Setting the lattice parameter a of NbC (rock salt) by pressure

This memo records a search for the pressure at which NbC (rock salt) has a lattice parameter a of 4.4791 Å, within 0.0020 Å, using PET-MAD-S 1.6 in UPET. Only the settings 0, 1.5, 3 and 6 GPa can be run.

At 0 GPa, the first result is 4.5002 Å.

Status: too high. Because pressure usually shortens the lattice parameters, the search moves to 1.5 GPa, which yields 4.4890 Å.

By a linear estimate, the target lies at about 2.8 GPa. Running at the nearest available setting, 3 GPa, gives 4.4777 Å.

The target of 4.4791 Å is met within tolerance, and the search stops here.